We sought the strain along [100] under uniaxial stress at which TiMoSi4 (F222) had a transverse strain of −0.189 %, within 0.040 %, and answered the question with MACE-MPA-0 in MACE. Only the settings -2, -1, +1 and +2 % were open to calculation.

The first run, at +2 %, gave −0.408 %. The value obtained so far was too low. Since a crystal that is stretched in one direction usually shrinks across it, the next run used +1 %, which gave −0.206 %. It fell within the tolerance, so the search stopped at this point.